We search 15 crystals of space group I4/mmm that contain aluminium for one whose density equals 2.7 g/cm³ within 0.3 g/cm³. Each candidate requires a calculation with PBEsol, carried out in the unnamed code. The table below lists the candidates together with their mean atomic mass, which is already known.

```
candidate   mean atomic mass (u)
AlInCoNi                    64.9
Al                          27.0
Al3Cu                       36.1
AlRu7                       91.8
LaAl4                       49.4
NbAl5Ir2                    76.5
AlCu5Au2                    92.3
TiAl2Mo                     49.4
Al3Fe4                      43.5
V2Al                        43.0
Al2Pt                       83.0
Al3Ru4Mo                    72.6
Sc2Al2As3N                  47.8
Al8Co                       30.5
Al3Ag                       47.2
```

Earlier results for crystals of space group I4/mmm that contain aluminium show that those with a higher mean atomic mass mostly have a higher density. This guides the choice of the next candidate.

1. Starting with TiAl2Mo, the density is found to be 5.4 g/cm³.
2. The result exceeds the target. The next candidate therefore has a lower mean atomic mass: Al8Co (30.5 u), which gives 3.4 g/cm³.
3. Since the value lies above the target, Al follows, with its lower mean atomic mass of 27.0 u. It yields 2.8 g/cm³.

This agrees with the target of 2.7 g/cm³ within the tolerance, which identifies the crystal sought after three runs.